A target band gap among crystals that contain nitrogen

Question: which of 15 crystals that contain nitrogen has a band gap of 1.114 eV, within 0.090 eV? The band gap is calculated with LDA in Quantum ESPRESSO, one candidate at a time. The crystal structures were relaxed beforehand with PBEsol. Known beforehand is the mean atomic mass of every candidate:

```
candidate         mean atomic mass (u)
NbNO (C2/m)                       41.0
Ga2AsN (P-4m2)                    57.1
Ta2MoCN2 (Amm2)                   83.0
Ta3GeN (Cmcm)                    125.9
NbMo2CN2 (P-6m2)                  54.1
TiTaNbN3 (P-6)                    60.6
AlGaInN3 (P3m1)                   42.3
Si2GeN4 (I-42d)                   26.4
ScGaInN3 (Imm2)                   45.3
TaInN2 (P3m1)                     80.9
Ga3AlN4 (Pm-3m)                   36.5
TiTaNbN3 (P-62c)                  60.6
AlGa6InN8 (Cm)                    42.0
HfSi2N4 (R3m)                     41.5
Y2ScGaN4 (C2/m)                   43.6
```

In earlier results for crystals that contain nitrogen, mean atomic masses and band gaps mostly move in opposite directions. A higher mean atomic mass thus suggests a smaller band gap.

First candidate: HfSi2N4, with 2.315 eV. Too high, so next a crystal with a higher mean atomic mass: TaInN2, at 80.9 u. It gives 0.229 eV. To raise the result, the next crystal has a lower mean atomic mass: Ga2AsN, 57.1 u, giving 0.000 eV. Here the rule of thumb fails: Ga2AsN moved the result away from the target. Mean atomic mass is not the whole story. The search goes on. Since the value is too low, the next candidate has a lower mean atomic mass: AlGa6InN8, with 42.0 u. Result: 1.537 eV. Linear estimate from the last two results: mean atomic mass about 46.2 u. The nearest remaining candidate, ScGaInN3 at 45.3 u, gives 1.096 eV. This crystal meets the target 1.114 eV, and the search ends.